**Searching among crystals of space group P6_3/mmc for a target volume per atom**

The aim here is to identify, among 12 crystals of space group P6_3/mmc, a crystal whose volume per atom equals 12.78 Å³ within 0.40 Å³. Candidates are calculated one after another with PBE in the unnamed plane-wave code.

The following table lists the candidates together with their known mean atomic mass.

<table>
<tr><th>candidate</th><th>mean atomic mass (u)</th></tr>
<tr><td>ScTi2O2</td><td>34.5</td></tr>
<tr><td>RuSnC2</td><td>61.0</td></tr>
<tr><td>GaTlS3</td><td>74.1</td></tr>
<tr><td>GaB2</td><td>30.4</td></tr>
<tr><td>BeH</td><td>5.0</td></tr>
<tr><td>K3TaO3</td><td>49.5</td></tr>
<tr><td>Ti</td><td>47.9</td></tr>
<tr><td>AlC</td><td>19.5</td></tr>
<tr><td>TaRh</td><td>141.9</td></tr>
<tr><td>CoSn</td><td>88.8</td></tr>
<tr><td>RuS2</td><td>55.1</td></tr>
<tr><td>AlGaN</td><td>36.9</td></tr>
</table>

Previous results for crystals of space group P6_3/mmc indicate that the volume per atom is mostly larger where the mean atomic mass is higher. This relation informs the selection.

The first calculation, for ScTi2O2, gives a volume per atom of 11.91 Å³.

The result lies below the target. A candidate with a higher mean atomic mass is therefore selected, namely AlGaN, at 36.9 u, and its calculation yields 13.09 Å³.

Accordingly, this is the crystal that was looked for, and no further candidates need be examined.